This search goes through 15 crystals of space group C2/m that contain bromine looking for a minimum direct gap of 2.715 eV (tolerance 0.100 eV). Each candidate is calculated on its own, using PBE+D3(BJ) in VASP.

The table below gives the mean nearest-neighbour distance of each candidate, taken from earlier calculations.

| candidate | mean nearest-neighbour distance (Å) |
|---|---|
| GaCuBr4 | 2.56 |
| ZnCdBr4 | 2.67 |
| CuAsBr4 | 2.64 |
| AgAsBr4 | 2.70 |
| InSb2Se4Br | 2.69 |
| SrPbI2Br2 | 3.12 |
| BiBr3 | 2.89 |
| InBr3 | 2.71 |
| LiAsBr4 | 2.66 |
| ScCuBr4 | 2.63 |
| GaAgBr4 | 2.59 |
| InAuBr4 | 2.72 |
| NbSe2Br2 | 2.54 |
| CdHgBr4 | 2.81 |
| LiBiBr4 | 2.78 |

In earlier results for crystals of space group C2/m that contain bromine, those with a larger mean nearest-neighbour distance mostly showed a larger minimum direct gap. So we lean on the mean nearest-neighbour distance when choosing. Run 1 is LiBiBr4, and the minimum direct gap comes out as 2.553 eV. Below target. Next is CdHgBr4, with a larger mean nearest-neighbour distance (2.81 Å). Result: 2.033 eV. The result for CdHgBr4 goes against the guide, so there is more at play than mean nearest-neighbour distance. We keep going. To bring the value up, a candidate with a larger mean nearest-neighbour distance is needed. BiBr3, whose mean nearest-neighbour distance is 2.89 Å, gives 2.689 eV. That settles it: this is the crystal we were looking for.